## Selecting from crystals with the cubic perovskite structure by Debye temperature

Target: a Debye temperature of 158.48 K, within 10.00 K, among 13 crystals with the cubic perovskite structure. Candidates are run one by one with MACE-MPA-0 in MACE. Each candidate's mean atomic mass is known beforehand, as listed below.

\begin{tabular}{lr}
\hline
candidate & mean atomic mass (u) \\
\hline
CsCdCl3 & 70.3 \\
SnSiO3 & 39.0 \\
CsHgCl3 & 88.0 \\
ZrCdO3 & 50.3 \\
ZrSnO3 & 51.6 \\
TiSnO3 & 42.9 \\
SiPbO3 & 56.7 \\
MgPbO3 & 55.9 \\
CaTiO3 & 27.2 \\
KTaO3 & 53.6 \\
BaTiS3 & 56.3 \\
CsGaCl3 & 61.8 \\
HfSnO3 & 69.0 \\
\hline
\end{tabular}

Guide for crystals with the cubic perovskite structure, from earlier results: a higher mean atomic mass mostly comes with a lower Debye temperature.

CaTiO3 is run first and yields 747.32 K.

The result exceeds the target, so the search moves to a higher mean atomic mass: CsCdCl3 (70.3 u) yields 198.49 K.

That is too high, so a crystal with a higher mean atomic mass is next: CsHgCl3, at 88.0 u. It gives 164.45 K.

This is the crystal the search was for, and no further candidate is checked.